The search covers 8 sheets that contain iodine, looking for an energy above the bulk of 0.24 J/m² with a tolerance of 0.01 J/m². Each candidate is calculated separately with PBE+D3(BJ) in GPAW 26.7.0.

Earlier calculations give the mean nearest-neighbour distance of each candidate, listed in the table below.

| candidate | form | mean nearest-neighbour distance (Å) |
|---|---|---|
| IrAsI | single layer | 2.567 |
| MgIBr | 3 layers | 2.773 |
| CdGeI4 | 2 layers | 3.001 |
| BiTeI | 2 layers | 3.115 |
| HgI2 | 2 layers | 2.845 |
| AlCuAsI | 4 layers | 2.499 |
| CuAgI2 | 2 layers | 2.713 |
| WMoAs2I2 | single layer | 2.642 |

Earlier results for sheets that contain iodine show that those with a larger mean nearest-neighbour distance mostly have a lower energy above the bulk, and this guides the choice of candidates. The search opens with IrAsI, at 0.81 J/m². Since the result exceeds the target, the next choice is CdGeI4, whose mean nearest-neighbour distance of 3.001 Å is larger. It yields 0.22 J/m². The value is too low, which points to a smaller mean nearest-neighbour distance. The next candidate, HgI2 at 2.845 Å, gives 0.24 J/m². The search therefore ends here, with this crystal as the one sought.